Search for the biaxial strain in the (001) plane that gives Li2CuSb (F-43m) the wanted density

Using UPET 0.3.1 with PET-MAD-S 1.6+D3(BJ), a series of runs for Li2CuSb (F-43m) was made to locate the biaxial strain in the (001) plane that gives a density of 5.577 g/cm³ to within 0.007 g/cm³. At -1, 0, +1 and +2 %, and at no other setting, runs could be performed.

The first run, at +2 %, gives 5.430 g/cm³. So far the result is too low, and stretching a crystal usually lowers its density. The search therefore moves to 0 %, where the value is 5.527 g/cm³.

A linear estimate from the last two points puts the target near -1.0 %, so the next run is at -1 %, the closest available setting. It yields 5.577 g/cm³. With this value inside the tolerance, the search is complete.